## Selecting one of the crystals of space group P4/mmm by its density

Our task is to find, among 16 crystals of space group P4/mmm, a crystal whose density equals 9.47 g/cm³ within 0.40 g/cm³. Calculations with RPBE in SIESTA are carried out for one candidate at a time.

For all candidates, the mean atomic mass is known in advance. The values are as follows.

```
candidate,mean atomic mass (u)
RbLaSn2O6,55.78
Co2PdRuSi8,45.84
Mg2HfTiO6,37.10
TiNbN2,42.20
Zr2CuPt,110.27
Ca2ScAuO4,48.26
HfTiN2,63.59
LiMg,15.62
ZnCdO2,52.45
TaNbC2,74.47
BaSrTi2O6,41.67
RuMo,98.51
FeNiIr2,124.74
GaInTe2,109.94
FeNiPt2,126.17
TiCdSO2,44.87
```

For crystals of space group P4/mmm, earlier results indicate that the density is mostly higher where the mean atomic mass is higher. The choice of candidate is guided accordingly. For FeNiPt2, the first candidate, the density is found to be 14.88 g/cm³. The value lies above the target, which points to a crystal with a lower mean atomic mass. For TaNbC2, with 74.47 u, the result is 10.86 g/cm³. A straight line through the last two results puts the target at a mean atomic mass of about 56.59 u. Of the remaining candidates, RbLaSn2O6 comes nearest (55.78 u), and it gives 6.33 g/cm³. A linear estimate from the last two results places the target near a mean atomic mass of 68.74 u. The closest remaining candidate is HfTiN2, with 63.59 u. It yields 9.59 g/cm³. The result matches the target of 9.47 g/cm³ within the tolerance, so this is the crystal we were looking for.